**Finding the number of layers that gives GeS (Pnma) a chosen band gap**

We want the number of layers at which GeS (Pnma) has a band gap of 1.50 eV, with a tolerance of 0.01 eV. Each run is an LDA calculation in VASP 6.6.1. The crystal structures were relaxed beforehand with a different method, rev-vdW-DF2. Runs can be done at 1, 2, 3 and 4 layers, and at no other setting.

We start at 2 layers. The result is 1.37 eV. The result is too low, and one point does not give a direction. A second run at 3 layers gives 1.27 eV. The direction was wrong, so the next setting is on the other side: 1 layer. It gives 1.50 eV. This lies within the tolerance around the target, and the search is complete after three runs.